At which strain along [010] under uniaxial stress does the density of ZrHfTa2S8 (P2/m) reach 6.32 g/cm³, within 0.01 g/cm³? Calculations with PBE+D3(BJ) in VASP answer this. The available runs use -3, -2, -1 and 0 %, and nothing lies in between.

We start at 0 % and obtain 6.19 g/cm³. At this point the value is too low. The next run uses -2 %, because stretching a crystal usually lowers its density, and it gives 6.28 g/cm³. Drawing a straight line through the last two results, we expect the target at about -2.9 %. The closest setting we can use is -3 %, which yields 6.33 g/cm³. The result falls within the tolerance, which completes the search.